### Identification of a crystal with a target Debye temperature among crystals of the Cu3Au type

For a set of 13 crystals of the Cu3Au type, a candidate with a Debye temperature of 469.60 K, within 10.00 K, was sought. The calculations were performed with LAMMPS and EAM, one candidate at a time.

The mean atomic mass of each candidate, which is already known, is listed in the following table.

```json
[
  {"candidate": "AlAg3", "mean atomic mass (u)": 87.65},
  {"candidate": "Co3Ag", "mean atomic mass (u)": 71.17},
  {"candidate": "AgAu3", "mean atomic mass (u)": 174.69},
  {"candidate": "NiAu3", "mean atomic mass (u)": 162.40},
  {"candidate": "Fe3Pt", "mean atomic mass (u)": 90.65},
  {"candidate": "Fe3Ni", "mean atomic mass (u)": 56.56},
  {"candidate": "Co3Au", "mean atomic mass (u)": 93.44},
  {"candidate": "NiAg3", "mean atomic mass (u)": 95.58},
  {"candidate": "FeAg3", "mean atomic mass (u)": 94.86},
  {"candidate": "Al3Ni", "mean atomic mass (u)": 34.91},
  {"candidate": "NiPd3", "mean atomic mass (u)": 94.49},
  {"candidate": "Co3Cu", "mean atomic mass (u)": 60.09},
  {"candidate": "CoPd3", "mean atomic mass (u)": 94.55}
]
```

Among crystals of the Cu3Au type, a higher mean atomic mass has been found in earlier results to go mostly with a lower Debye temperature, and the selection was guided accordingly. For Co3Ag, the first candidate, the Debye temperature was calculated as 343.26 K. The result lay below the target. Accordingly, a candidate with a lower mean atomic mass was selected, namely Al3Ni (34.91 u), which gave 555.25 K. According to a linear estimate, the target corresponded to a mean atomic mass of about 49.56 u. The next candidate was Fe3Ni (56.56 u), which gave 466.34 K. Agreement within the tolerance was thereby obtained, and the search among the crystals was ended after three runs.